The aim was to find which of 8 crystals that contain mercury had an effective electron mass of 0.068 mₑ, within 0.010 mₑ. The effective electron mass was calculated with LAK in VASP for one candidate at a time. The calculations used structures that had previously been relaxed with PBE. The table below gives the band gap of every candidate, as known from previous calculations.

```
candidate	band gap (eV)
Be2CdHgSe4 (P3m1)	1.28
Cd5Hg3SeS7 (R3m)	0.34
MgHgTeSe (R3m)	0.64
Be2CdHgTe4 (P3m1)	1.20
HgPbTeSe (R3m)	0.38
CdHgSb2S4Cl2 (Pmn2_1)	1.91
HgPb3Se4 (R-3m)	0.74
KHgBr3 (R3c)	0.81
```

The choice of candidates was guided by earlier results for crystals that contain mercury, in which the effective electron mass was mostly larger where the band gap was larger. For KHgBr3, the first candidate, the calculated effective electron mass was 0.333 mₑ. As the value exceeded the target, the next candidate was HgPbTeSe, whose band gap was smaller at 0.38 eV. The result was 0.074 mₑ. This result identified the crystal that had been sought, after two runs.